At what strain along [100] under uniaxial stress does the volume per atom of Ba4TaGaO8 (C2/m) come to 16.45 Å³ (within 0.02 Å³)? To find out, we ran PBE calculations in VASP 6.6.1. The available settings are 0, +1.2, +2.4 and +3.6 %, and no others can be run.

Starting at +1.2 %, we get 16.40 Å³. Running +3.6 % next gives 16.57 Å³. The choice of side comes from the fact that stretching a crystal usually gives it more volume, and the value before it was too low. From a straight line through the last two points, the target should be at roughly +1.9 %. At +2.4 %, the nearest setting, we get 16.48 Å³. This search finishes without a setting inside the tolerance. The closest result is 16.48 Å³, from +2.4 %. The target of 16.45 Å³ falls between the results of the neighbouring settings +1.2 % and +2.4 %, and a straight-line estimate places it near +1.9 %.

Below is the complete run log for this search, in the order the runs were made.

| strain (%) | volume per atom (Å³) |
|---|---|
| 1.2 | 16.40 |
| 3.6 | 16.57 |
| 2.4 | 16.48 |